# Search over thickness of a film with (11-20) faces for a given electron affinity in HgSnCO (R3m)

For HgSnCO (R3m), the thickness of a film with (11-20) faces that gives an electron affinity of 4.51 eV, within 0.03 eV, is sought here with PBE in the unnamed code. The accessible settings are limited to 3.6, 7.2, 10.9 and 14.5 Å, and no intermediate values can be run.

The first run, at 7.2 Å, gives 4.67 eV. A second run at 3.6 Å is needed, as the value is too high and one point does not show the direction. It gives 4.50 eV. The search is complete, since this value is within the tolerance.